The aim was to find the biaxial strain in the (001) plane for which TiSnPb2O6 (Fm-3m) has a band gap of 2.446 eV, to a tolerance of 0.007 eV. Calculations were carried out with PBE in CP2K. The crystal structures used in these calculations had previously been relaxed with PBEsol. Runs are available at -2.25, -1.5, -0.75 and 0 % and at no other settings.

The first calculation, at 0 %, gave 2.530 eV. An extreme setting was used for the first run, and its value exceeded the target. The remaining candidates therefore all lay to one side of it. Moving to -0.75 % gave 2.492 eV. From a linear estimate through the last two runs, the target should be reached at roughly -1.66 %. At -1.5 %, the closest accessible setting, the value was 2.445 eV. The result is within the tolerance, and no further runs were needed. In total the search took three runs.